Determination of the strain along [0001] under uniaxial stress required for a target mean nearest-neighbour distance in Si3C (P3m1)

The aim was to identify the strain along [0001] under uniaxial stress at which Si3C (P3m1) has a mean nearest-neighbour distance of 2.0096 Å, within 0.0010 Å. To this end, PET-OMAD-S calculations were carried out with UPET 0.3.1. Only the settings -2.4, -1.2, 0, +1.2 and +2.4 % could be sampled in the calculations.

The search was started at 0 %, where 2.0213 Å was found. The value obtained so far was too high. Since stretching a crystal usually moves its atoms apart, the search moved to -1.2 %, which gave 2.0152 Å. A straight line through the last two runs reaches the target at about -2.3 %. The nearest available setting, -2.4 %, gave 2.0097 Å. The search was completed after three runs, the setting -2.4 % giving 2.0097 Å, which satisfies the target.

All runs described above are listed in the following table in the order in which they were performed.

```json
[
  {"strain (%)": 0, "mean nearest-neighbour distance (Å)": 2.0213},
  {"strain (%)": -1.2, "mean nearest-neighbour distance (Å)": 2.0152},
  {"strain (%)": -2.4, "mean nearest-neighbour distance (Å)": 2.0097}
]
```